Targeting a specified density of states near the Fermi level in Pt (fcc) through control of share of Pt replaced by Ir

At what share of Pt replaced by Ir does Pt (fcc) attain a density of states near the Fermi level of 0.994 states/eV per atom, to within 0.020 states/eV per atom? Calculations with PBE in VASP are used to answer this. Within this study, a crystal can be evaluated at 25, 50, 75 and 100 % only.

A first calculation is made at 50 % and returns 1.373 states/eV per atom. The value is too high. Since one run alone does not indicate the direction, a further calculation is performed at 75 %. It yields 1.295 states/eV per atom. The last step moved in the right direction but not far enough. The next run is therefore made further on, at 100 %, and gives 1.002 states/eV per atom. The result lies within the tolerance, so the search is concluded.